I looked for the pressure at which the minimum direct gap of W2SeS3 (P3m1) hits 1.570 eV (tolerance 0.007 eV), using PBE+D3(BJ) in GPAW. Runs are only available at 0, 1.5, 3 and 4.5 GPa.

At 0 GPa the result is 1.441 eV. The value from the first run, at the edge of the available settings, is too low. That leaves one direction only, and 3 GPa gives 1.532 eV. A linear estimate from the last two runs points to about 4.3 GPa, so I ran the nearest setting, 4.5 GPa: 1.574 eV. That is within the tolerance, so the search stops here.